Search among crystals that contain ruthenium for a given formation energy

Among 15 crystals that contain ruthenium, the search is for one with a formation energy of −2.329 eV/atom within 0.100 eV/atom, using MACE-MPA-0 calculations in MACE, one candidate at a time.

Each candidate's mean nearest-neighbour distance, known from earlier calculations, appears in the following table.

| candidate | structure | mean nearest-neighbour distance (Å) |
|---|---|---|
| RuS2 | Pnnm | 2.301 |
| RhRu | P3m1 | 2.652 |
| IrRu | WC type | 2.691 |
| VRuSi | half-Heusler | 2.494 |
| Pd2Ru3Si3Ge2 | Cmmm | 2.575 |
| Nb3RuO8 | Immm | 2.024 |
| RuMo | P-3m1 | 2.654 |
| KRu2S6 | Fd-3m | 2.444 |
| Ga2Ru | Fddd | 2.581 |
| Sr2TiRuO6 | P4/mmm | 2.128 |
| Ba2TiRuO6 | Pmm2 | 2.150 |
| Co2PtRuSi8 | P2/m | 2.335 |
| AgRu | NiAs type | 2.745 |
| Ru2SiSn | P2_1 | 2.487 |
| IrRuSe4 | P2_1/c | 2.492 |

The choice draws on earlier results for crystals that contain ruthenium: those with a larger mean nearest-neighbour distance mostly show a higher formation energy.

1. Starting with RuS2, the calculation gives −0.512 eV/atom.
2. This is too high, so a crystal with a smaller mean nearest-neighbour distance is next: Nb3RuO8, with 2.024 Å. It gives −2.291 eV/atom.

This crystal is the one the search was looking for, found after two runs.